**Looking through crystals of three elements for a target static permittivity**

This search goes through 9 crystals of three elements, calculating one static permittivity at a time with PBE+D3(BJ) in the unnamed code, until one comes within 0.9 of 11.4. Earlier calculations give the minimum direct gap for every candidate, as shown in the following table.

```
candidate  structure  minimum direct gap (eV)
ZrHf2S6        P-3m1                    1.436
YGaN2          P-4m2                    1.761
GaAlN2        P4/mmm                    2.274
Cu2WS4         P-42m                    1.676
ZrSnS4         P-3m1                    1.529
ZrHfCl8           P2                    3.623
Sn2SeS3        P-3m1                    1.233
AlCuS2          R-3m                    2.037
Sc2I3Br3          R3                    2.340
```

Among crystals of three elements, earlier results suggest that the static permittivity is mostly lower when the minimum direct gap is larger. The search makes use of this trend.

The search starts with ZrHf2S6, which gives 32.8. The value lies above the target. We therefore choose a crystal with a larger minimum direct gap, namely Sc2I3Br3 (2.340 eV), which gives 8.8. The linear estimate from the last two results is a minimum direct gap of about 2.242 eV. The closest remaining candidate is GaAlN2, with 2.274 eV, and it yields 30.2. After three runs, the search ends without a match. From the results so far and the rule that guided the search, the crystal we are looking for should have a minimum direct gap between 2.274 eV and 2.340 eV. However, none of the untried candidates falls in that range. The closest result was that of Sc2I3Br3, at 8.8.